The pressure is sought at which H4C9N2O (C2/m) has a band gap of 1.24 eV, within 0.02 eV, using calculations with rVV10 in the unnamed plane-wave code. Calculations are available only at 0, 2, 4 and 6 GPa.

A first calculation at 0 GPa gives 1.41 eV. The value from the first run, made at an extreme setting, exceeds the target. With the search thus confined to one side, 2 GPa follows and gives 1.25 eV. The result meets the target of 1.24 eV within the tolerance, so the search stops here.